**Thickness of a film with (100) faces and the mean nearest-neighbour distance of Zn2GaPN4 (I-4)**

At which thickness of a film with (100) faces does the mean nearest-neighbour distance of Zn2GaPN4 (I-4) come to 1.750 Å, within 0.001 Å? The question is addressed by calculations with PBEsol, carried out in the unnamed code. Because the runs were restricted to 4.5, 6.7, 8.9 and 11.1 Å, intermediate settings are not considered here.

For the first run, at 6.7 Å, the value obtained is 1.760 Å. The value is too high. Since one run alone does not indicate the direction, a second calculation follows at 8.9 Å, yielding 1.762 Å. The previous step was in the wrong direction. A run on the opposite side, at 4.5 Å, yields 1.750 Å. This lies within the tolerance, and the search ends.

In order of execution, the runs are summarized in the table below.

```
thickness (Å)	mean nearest-neighbour distance (Å)
6.7	1.760
8.9	1.762
4.5	1.750
```